# Reaching a target lattice parameter b for In3TeSeS (Cm) by adjusting the pressure

Our task concerns In3TeSeS (Cm). We look for the pressure at which its lattice parameter b is 4.03 Å, within 0.01 Å. The calculations use PBE+D3(BJ) and run in the unnamed code. Keep in mind that only a few settings are available. They are 0, 1.5, 3 and 4.5 GPa.

At 0 GPa, the first calculation yields 4.08 Å. The current value is too high. Here the physics helps, since pressure usually shortens the lattice parameters. The next setting is therefore 1.5 GPa. It gives 4.03 Å. This result is within the tolerance. No more runs are needed.